The question was which of 13 crystals of three elements had an effective hole mass of 0.80 mₑ, within 0.07 mₑ. It was answered by vdW-DF-C09 calculations in SIESTA 5.4.2, one candidate after another. All crystal structures came from an earlier relaxation with PBE. For each candidate, the minimum direct gap from earlier calculations is given here.

| candidate | structure | minimum direct gap (eV) |
|---|---|---|
| AlGaO3 | Cm | 3.0 |
| Sc5Al3N8 | Pm | 0.4 |
| ZrSi3O8 | R3m | 4.6 |
| MgZn2O3 | P3m1 | 1.3 |
| Ga5As3P2 | I-4m2 | 0.6 |
| Hf3TiS8 | P-4m2 | 0.3 |
| Si3SnO8 | R3m | 3.0 |
| Si3GeO8 | R3m | 4.6 |
| NbBiO4 | P-4m2 | 0.9 |
| Mg3CdO4 | C2/m | 2.5 |
| HfTiO4 | Pmn2_1 | 2.1 |
| MgZn3O4 | P3m1 | 1.2 |
| ZrHf3S8 | P-4m2 | 0.6 |

The choice of the next candidate was guided by earlier results for crystals of three elements: in these, a larger minimum direct gap was mostly found together with a larger effective hole mass.

The search began with ZrHf3S8, whose effective hole mass came out as 0.36 mₑ. To raise the value, a larger minimum direct gap was needed. MgZn2O3, with a minimum direct gap of 1.3 eV, came next and gave 0.81 mₑ. The value was within the tolerance, so this crystal was taken as the result of the search.